## Band gap across crystals of space group Cm that contain sulfur and the search for a target value

The question here is which of 10 crystals of space group Cm that contain sulfur has a band gap of 3.177 eV, within 0.080 eV. The band gap is calculated with r2SCAN in GPAW, one candidate at a time. The table below gives the known mean atomic mass of each candidate.

```
candidate      mean atomic mass (u)
ZnCd3Se2S2                       78
CdCu2SiSeS3                      55
Zr3Hf3SN6O2                      64
Cd5PbS6                          80
Mg2ZnCdSeS3                      50
Ga4TeSeS2                        69
SnPb2Te2S                       137
Cd3Pb9Te6SeS5                   134
Hg2SeS                          128
Mg3ZnSeS3                        39
```

What helps here is that, for crystals of space group Cm that contain sulfur, earlier results show a higher mean atomic mass mostly going with a smaller band gap. I picked candidates on that basis.

1. I started with ZnCd3Se2S2, which gave 1.408 eV.
2. Too low, so the search moved to a lower mean atomic mass. The next candidate, Mg3ZnSeS3 with 39 u, gave 3.233 eV.

That matches the target of 3.177 eV within the tolerance, so this is the crystal I was looking for. It took two runs to find it.